### Which of the crystals that contain hafnium has the Debye temperature we want?

Which of 9 crystals that contain hafnium has a Debye temperature of 892.6 K, within 9.0 K? I calculate the Debye temperature with SevenNet-l3i5+D3(BJ) in SevenNet, one candidate at a time. Below is the mean atomic mass of all candidates, known before the search.

| candidate | mean atomic mass (u) |
|---|---|
| Ca4HfSn3O12 (P-1) | 44.3 |
| Ba3HfSn2O9 (P-3m1) | 64.8 |
| HfO2 (fluorite) | 70.2 |
| HfTiPb2O6 (Fm-3m) | 73.7 |
| HfSiC2 (P3m1) | 57.6 |
| HfSiSn2O8 (Cmm2) | 47.7 |
| HfSi5N8 (R-3m) | 30.8 |
| Hf3TiSe8 (P1) | 101.3 |
| HfGeO4 (Cmmm) | 52.5 |

For crystals that contain hafnium, a higher mean atomic mass has mostly gone with a lower Debye temperature in earlier results, and this guides my choice. Starting with HfSiSn2O8, I find 576.4 K. The result is below the target. I therefore choose HfSi5N8, with a lower mean atomic mass of 30.8 u, and get 896.5 K. It matches the target of 892.6 K within the tolerance, so this is the crystal I was looking for.